For AlGaIn2S6 (P-6m2), the lattice parameter c depends on the pressure. Runs with MACE-MPA-0+D3(BJ) in MACE find the pressure that gives 15.166 Å, within 0.010 Å. The choice of setting is limited to 0, 1, 2 and 4 GPa.

Start at 0 GPa. The run gives 15.270 Å. The value is too high. We know that pressure usually shortens the lattice parameters. So we move to 2 GPa. The result is 15.166 Å. This is close enough. The search stops.